Which biaxial strain in the (110) plane gives GaAs (zinc blende) a mean nearest-neighbour distance of 2.4907 Å? We accept any result within 0.0020 Å. To find out, we run MACE-MPA-0 calculations in MACE. Only the following settings can be chosen for a run: -1.5, -0.75, 0, +0.75 and +1.5 %.

First we try −1.5 %. We obtain 2.4615 Å. The current value is too low. Here the physics helps, since stretching a crystal usually moves its atoms apart. The next setting is therefore 0 %. It gives 2.4851 Å. The result got closer to the target. It still has not reached it. We go on to +1.5 % and get 2.4942 Å. The last two runs define a straight line. That line hits the target near +0.92 %. We run at +0.75 %, the nearest setting, and obtain 2.4895 Å. The result is close enough to the target of 2.4907 Å. We can stop the search now.

Let us gather all the runs in one place. The table below shows them in the order they were made.

| strain (%) | mean nearest-neighbour distance (Å) |
|---|---|
| −1.5 | 2.4615 |
| 0 | 2.4851 |
| 1.5 | 2.4942 |
| 0.75 | 2.4895 |